**On the biaxial strain in the (0001) plane required for a prescribed mean nearest-neighbour distance of ZrHfC2 (R-3m)**

We determine the biaxial strain in the (0001) plane at which the mean nearest-neighbour distance of ZrHfC2 (R-3m) reaches 2.3042 Å to within 0.0008 Å, using PET-OMAD-S calculations performed with UPET. The set of settings at which runs were possible comprises -1.5, -1, -0.5 and 0 % and no others.

We begin at 0 %, which gives 2.3147 Å. The value obtained so far is too high. Since stretching a crystal usually moves its atoms apart, the next run used -1 %, which gave 2.3047 Å. This value lies within the tolerance, and the search therefore ends after two runs.